**Maximum zone-centre phonon frequency without LO shift of SiC (wurtzite) as a function of biaxial strain in the (10-10) plane**

A target maximum zone-centre phonon frequency without LO shift of 1215 cm⁻¹, with a tolerance of 5 cm⁻¹, is set for SiC (wurtzite). The required biaxial strain in the (10-10) plane is located by calculations with MEAM in LAMMPS 22 Jul 2025. Runs are restricted to -1.2, 0, +1.2 and +2.4 %.

A first run is made at +2.4 % and gives 1170 cm⁻¹.
+1.2 % was chosen next and gave 1214 cm⁻¹. It was selected because the first run, made at an extreme setting, gave a value that was too low, which leaves only the settings on one side.
The tolerance is met, and the search is concluded after two runs.